Using PBEsol in VASP, we search for the share of Te replaced by Se at which CdTe (rock salt) has a lattice parameter a of 5.73 Å, to within 0.02 Å. Calculations are available only at 0, 25, 50, 75 and 100 %.

The first run, at 0 %, gives 6.00 Å. Because the first run, at the end of the range, produced a value above the target, the search continued on the only side left. The run at 50 % gave 5.83 Å. A straight line through the two most recent points meets the target near 79 %. The run at 75 %, the nearest possible setting, yields 5.74 Å. The result meets the target of 5.73 Å within the tolerance, ending the search after three runs.

The table below lists every run described above, in chronological order.

| share replaced (%) | a (Å) |
|---|---|
| 0 | 6.00 |
| 50 | 5.83 |
| 75 | 5.74 |